To determine the strain along [001] under uniaxial stress that gives VMo4Si10 (I4/mmm) a volume per atom of 13.00 Å³ (within 0.01 Å³), I performed calculations with PET-OMAD-S in UPET. The available data are limited to the settings -1.6, -0.8, 0, +0.8 and +1.6 %.

At +1.6 %, the starting point, the result is 13.26 Å³. The value so far is too high. Since stretching a crystal usually gives it more volume, I move to +0.8 %, which gives 13.19 Å³.

A straight line through the last two runs reaches the target at about -1.37 %. The nearest available setting is -1.6 %, and there I obtain 13.00 Å³. This lies within the tolerance of the target, so I end the search here, after three runs.